For 8 sheets that contain silicon I look for an electron affinity of 3.57 eV, allowing 0.02 eV. The electron affinity is calculated in GPAW with HSE06@PBE, one candidate after another. Before these calculations I relaxed the crystal structures with a different method, PBE+D3(BJ).

The band gap of each candidate is known from earlier calculations and is listed below.

<table>
<tr><th>candidate</th><th>form</th><th>band gap (eV)</th></tr>
<tr><td>SiGe2P3</td><td>single layer</td><td>2.46</td></tr>
<tr><td>Si2CO2</td><td>3 layers</td><td>3.95</td></tr>
<tr><td>SiSn3S8</td><td>2 layers</td><td>1.99</td></tr>
<tr><td>Hg2SiO4</td><td>single layer</td><td>4.49</td></tr>
<tr><td>SiGeP2</td><td>single layer</td><td>2.39</td></tr>
<tr><td>SiP</td><td>single layer</td><td>2.57</td></tr>
<tr><td>SiGe5P6</td><td>single layer</td><td>2.36</td></tr>
<tr><td>SiS2</td><td>single layer</td><td>4.39</td></tr>
</table>

In earlier results for sheets that contain silicon, crystals with a larger band gap mostly had a smaller electron affinity. I rely on this when picking the next candidate.

For SiGeP2, the first candidate, the result is 3.65 eV.

The value exceeds the target. Next comes SiGe2P3, with a larger band gap of 2.46 eV, and it gives 3.56 eV.

This crystal meets the target of 3.57 eV, so the search ends here.